The aim was to find the biaxial strain in the (001) plane at which the in-plane stress of Al5Ni3 (P4/mmm) reached 1.310 GPa, within 0.100 GPa. This was done with PBEsol calculations in VASP. Runs were possible at -2, -1, +1 and +2 % and at no intermediate or further settings.

The first run, at −2 %, gave −2.943 GPa.
The value so far was too low. Since more stretching needs more tensile stress, the next run used −1 %, which gave −1.229 GPa.
A straight line through the last two runs reached the target at about +0.5 %. The nearest available setting was +1 %, which gave 1.015 GPa.
The result had moved towards the target but fell short, and the next run, at +2 %, gave 1.365 GPa.
Since this fell within the tolerance, the search stopped after four runs.